We look for the biaxial strain in the (0001) plane at which AlGa3InP5 (R3m) has a band gap of 1.84 eV. A deviation of up to 0.01 eV is accepted. The calculations use HSE03 in the unnamed code. The geometries come from an earlier relaxation with r2SCAN, a separate method. Calculations are available only at 0, +0.75, +1.5 and +2.25 %.

A first calculation at +1.5 % yields 1.74 eV.

This is too low. With one run, the right direction is unknown. The second run uses +0.75 %. Its result is 1.82 eV.

The last step moved toward the target but fell short. So the next setting is 0 %, further along. The result is 1.84 eV.

The result lies within the tolerance. The search took three runs in total.